Tuning the strain normal to the plane of ScGa2InO6 (P-3m1) by biaxial strain in the (0001) plane

At what biaxial strain in the (0001) plane would the strain normal to the plane of ScGa2InO6 (P-3m1) reach -1.01 %, within 0.20 %? Calculations with PBEsol in VASP 6.6.1 were used to find out. Only a fixed set of settings was available for the simulations: -2, -1, +1 and +2 %.

The initial run was made at +2 % and gave -2.02 %. With the current value too low, the search drew on a basic fact: a crystal that is stretched in a plane usually gets thinner across it. Following it, the next run was made at +1 % and gave -0.99 %.

With that, the target of -1.01 % was met, and the search stopped. Interpolating between the runs, exactly -1.01 % would have been reached at about +1.02 %.